The question here is which share of S replaced by Se gives VWS4 (single layer) a lattice parameter a of 3.246 Å, to within 0.006 Å. Calculations with PBEsol, run in the unnamed code, are used to answer it. The possible settings for a run are limited to 0, 25, 50, 75 and 100 %, so the answer has to be found among these values.

A first calculation at 100 % returns 3.262 Å. The value obtained at the extreme setting used first is too high. This leaves only the settings on one side to be examined, beginning with 50 %, for which the calculation gives 3.210 Å. A linear estimate from the last two points puts the target near 85 %, so the run is made at 75 %, the closest setting available, and gives 3.243 Å. This value satisfies the tolerance, so the protocol stops at this point.

The following table gathers the runs described so far, listed in the sequence in which they were performed.

```
share replaced (%)  a (Å)
100                 3.262
50                  3.210
75                  3.243
```